From a set of 12 crystals of space group P3m1 that contain nitrogen, a crystal with a density of 5.95 g/cm³ (tolerance 0.40 g/cm³) is sought. The calculations are carried out with r2SCAN in the unnamed code, for one candidate at a time.

For all candidates, the mean atomic mass is available in advance, as shown below.

```
candidate,mean atomic mass (u)
AlGa2In3N6,50
TaV2MoCN3,54
HfTaNb2N4,75
TiTa3N2,103
YAlGaN3,38
AlBN2,16
Al3PN2,23
Al2In2P3N,49
TaWMoN3,84
Ti3TaAl2N2,51
ScAlAsN,40
GaIn3AsN3,66
```

In earlier results for crystals of space group P3m1 that contain nitrogen, those with a higher mean atomic mass have, for the most part, a higher density. The selection of candidates takes this into account. The search begins with Ti3TaAl2N2, for which the calculated density is 6.37 g/cm³. Too high, so AlGa2In3N6 is tried next, with a lower mean atomic mass of 50 u. Its result is 6.20 g/cm³. This crystal therefore meets the target of 5.95 g/cm³ within the tolerance and is the one sought.